Question: for which share of S replaced by Se is the mean nearest-neighbour distance of BiSI (Pnma) equal to 2.8211 Å, within 0.0050 Å? I settle it with calculations at the PET-MAD-S 1.6 level in UPET 0.3.1. I can only carry out calculations at 0, 25, 50, 75 and 100 % and at no other setting.

A first run at 75 % yields 2.8670 Å.

Too high. I need a second run to see which way to move, and at 100 % I obtain 2.8896 Å.

I draw a straight line through the last two results. It meets the target near 24 %, so I run at 25 %, the closest setting, and get 2.8216 Å.

I am now within the tolerance of the target and stop after three runs.